The question is which of 11 crystals that contain germanium has a density of 2.2 g/cm³, within 0.1 g/cm³. I calculated the density for one candidate at a time, with MACE-MPA-0+D3(BJ) in MACE 0.3.16. This table lists the known mean atomic mass of every candidate.

```
candidate          mean atomic mass (u)
LaTaGe2O8 (I-4m2)                    49
SiGeO4 (Ima2)                        27
Ti2Pt2SiGe (R3m)                     98
Ge3Sn3N8 (Imm2)                      49
Ge3N4 (P6_3/m)                       39
ZrSiGe2O8 (Cmmm)                     33
ZrHfSiGeO8 (I-4)                     42
HfTi2GeO8 (Pmm2)                     40
BaGeCO (P3m1)                        59
Ge2SnO6 (C222)                       40
Y2TiGeO6 (R32)                       39
```

Earlier results tell us something about crystals that contain germanium. When the mean atomic mass is higher, the density is mostly higher too. I relied on that.

I started with ZrSiGe2O8, which gives 5.5 g/cm³. The result is above the target. I moved to a crystal with a lower mean atomic mass, SiGeO4 with 27 u. It comes out at 2.2 g/cm³. That matches the target of 2.2 g/cm³. The search ends with this crystal, after two runs.